This section seeks the pressure that brings the lattice parameter a of TaNb3Bi4 (Pmm2) to 3.783 Å, within 0.002 Å. The calculations are done with PET-MAD-S 1.6+D3(BJ) in UPET 0.3.1. Within this work, runs are possible at 0, 1.5, 3 and 6 GPa and at no other settings.

Starting at 0 GPa, the calculation gives 3.806 Å. It is known that pressure usually shortens the lattice parameters. With the present value too high, the next run therefore uses 1.5 GPa, which yields 3.794 Å. Drawing a straight line through the last two results puts the target at about 2.9 GPa, so the next run is at 3 GPa, the nearest setting available. It gives 3.782 Å. The tolerance is satisfied at this point, which concludes the search.